Target: a minimum direct gap of 0.63 eV, tolerance 0.07 eV, among 12 sheets that contain tin. The calculations use PBE+D3(BJ) in VASP 6.6.1 and treat one candidate at a time. Each candidate already has a calculated mean nearest-neighbour distance. The values are these:

```
candidate                   form  mean nearest-neighbour distance (Å)
ZnSnSe2     parallel, Se over Se                               2.5648
HfSnSe4                 2 layers                               2.6860
Pt2SnSe6            single layer                               2.5382
ZnSn2O3             single layer                               2.1065
ZrSnN2Cl2           single layer                               2.3165
SiSnCS              single layer                               2.0105
Pt3SnSe6S2          single layer                               2.4799
CdSnS2                  2 layers                               2.5506
ZnSn7O8             single layer                               2.1517
GeSnSb4Te8          single layer                               2.9700
Sn3PbO4                 3 layers                               2.2420
ZrSn2Se6                2 layers                               2.7038
```

For sheets that contain tin, earlier results link a larger mean nearest-neighbour distance to a smaller minimum direct gap in most cases. The search uses this to pick candidates.

For HfSnSe4, the first candidate, the calculation gives 0.90 eV. The value is too high. Next comes ZrSn2Se6, with a larger mean nearest-neighbour distance of 2.7038 Å, and it gives 0.67 eV. This crystal is the one the search looks for, and the search ends after two runs.